# Band gap of FeSe2 (Pnnm) as a function of biaxial strain in the (100) plane

We determine, with WC in Quantum ESPRESSO 7.5, the biaxial strain in the (100) plane at which FeSe2 (Pnnm) attains a band gap of 0.29 eV to within 0.01 eV. Calculations are available only at -2.4, -1.2, 0, +1.2 and +2.4 %.

Starting at 0 % gives 0.36 eV. The result lies above the target. To find the direction, we calculate at -1.2 % and obtain 0.29 eV. This is within tolerance, and the search ends.